### Searching films with (001) faces for a target work function

The question here is which of 10 films with (001) faces has a work function of 4.88 eV, within 0.04 eV. We calculate the work function one candidate at a time, with PBEsol in GPAW.

For reference, the candidates and their mean nearest-neighbour distances from earlier calculations are:

| candidate | crystal structure | film | mean nearest-neighbour distance (Å) |
|---|---|---|---|
| Ta2NbSi3Ge3(001) | C2 | 6.7 Å | 2.61 |
| NbGe2(001) | I4/mmm | 8.5 Å | 2.63 |
| LiAg2(001) | – | 14 Å, Ag at the surface | 2.77 |
| AlPt(001) | P2_13 | 4.9 Å | 2.51 |
| Fe(001) | fcc | 10.2 Å | 2.40 |
| AlAu2(001) | I4/mmm | 13.1 Å | 2.73 |
| CaBi2(001) | Cmcm | 9.0 Å | 3.11 |
| MnS2(001) | Fd-3m | 4.7 Å | 2.16 |
| PdGe(001) | Pnma | 12.4 Å | 2.48 |
| CdSe(001) | rock salt | 8.5 Å | 2.76 |

Previous results for films with (001) faces show work function mostly decreasing as mean nearest-neighbour distance increases, so the candidates are chosen with that in mind. The first candidate is NbGe2(001), and its work function comes out at 4.18 eV. Since we fell short, the next choice is Fe(001), with a smaller mean nearest-neighbour distance of 2.40 Å. Its result is 4.91 eV. The result of 4.91 eV for Fe(001) is within tolerance, and the search ends here after two runs.